Selection from crystals with the antifluorite structure for a given Young's modulus

Search among 10 crystals with the antifluorite structure for a Young's modulus of 48.44 GPa within 2.00 GPa, calculating one candidate at a time with PET-OMat-S in UPET 0.3.1. From earlier calculations, the candidates have the following mean nearest-neighbour distances.

| candidate | mean nearest-neighbour distance (Å) |
|---|---|
| Mg2Pt | 2.7207 |
| Al2Ru | 2.5381 |
| Mg2Pb | 2.9929 |
| In2Ir | 2.7812 |
| Ca2Sn | 3.2774 |
| Ca2Ge | 3.1220 |
| Mg2Sn | 2.9467 |
| Pd2Si | 2.4795 |
| Cs2S | 3.5642 |
| Al2Co | 2.4503 |

The choice is guided by earlier results for crystals with the antifluorite structure: where the mean nearest-neighbour distance is larger, the Young's modulus is mostly lower.

Run 1 is Mg2Pb, with Young's modulus at 50.71 GPa.

To bring the result down, Ca2Ge was tried, having a larger mean nearest-neighbour distance of 3.1220 Å. It gives 54.10 GPa.

Ca2Ge moved away from the target, against the rule of thumb, so mean nearest-neighbour distance is not all that counts. The search continues. To bring the result down, Ca2Sn was tried, having a larger mean nearest-neighbour distance of 3.2774 Å. It gives 50.35 GPa.

It is within tolerance, so this is the crystal sought.